The question here is which of 9 crystals that contain lanthanum has an elastic constant C33 of 98.44 GPa, within 5.00 GPa. We calculate the elastic constant C33 for one candidate at a time, using PBEsol in the unnamed plane-wave code.

For each candidate, the mean nearest-neighbour distance from earlier calculations is listed here.

```
candidate,structure,mean nearest-neighbour distance (Å)
KLaHfO4,P4/nmm,2.16
La2TiInO6,R-3,2.10
La2SbTe3,P4/nmm,3.20
KLaMoO4,P4/nmm,2.13
La2Mg17,R-3m,3.03
LaFe2As2,I4/mmm,2.47
LaCd2Ru2B,P4/mmm,2.45
La2GaInO6,R3,2.10
LaIn2N3,P-3m1,2.41
```

In crystals that contain lanthanum, as earlier results show, the elastic constant C33 mostly decreases as the mean nearest-neighbour distance becomes larger. This served as our guide in the search.

1. The search begins with La2GaInO6. Its elastic constant C33 is 164.15 GPa.
2. Since the value is too high, the next choice is LaFe2As2, with a larger mean nearest-neighbour distance of 2.47 Å. Its result is 102.13 GPa.

This crystal is the one the search was after. Finding it took two runs in total.